Estimated Vickers hardness across crystals that contain arsenic

We look for a crystal among 12 crystals that contain arsenic with an estimated Vickers hardness of 5.89 GPa. A deviation of up to 0.10 GPa is accepted. Each candidate is calculated separately with UPET 0.3.1 at the PET-OMat-S level. Earlier calculations cover the bulk modulus of each candidate. The values are collected in this table.

```
candidate    structure  bulk modulus (GPa)
Al4SbAsP2         Amm2                  67
AlGa2As2N           Pm                  81
Al5GaSb2As4         Cm                  59
Al2B3As5           R3m                  91
Al6GaSb2As5        R3m                  59
AlGa2As3          P3m1                  62
Al2In3As4P          Cm                  57
Al8As5P3          Amm2                  72
In3As2P           P3m1                  51
Al4Sb3As         P-43m                  52
Al2SbAs           P3m1                  57
Al2GaSb2As        Imm2                  51
```

In earlier results for crystals that contain arsenic, candidates whose bulk modulus is higher mostly have an estimated Vickers hardness that is higher. We rely on this when choosing.

First up is Al2GaSb2As, with an estimated Vickers hardness of 4.69 GPa.

Below target. The next choice is AlGa2As3, with a higher bulk modulus of 62 GPa. Its result is 5.95 GPa.

This crystal matches the target within the tolerance. The search is done.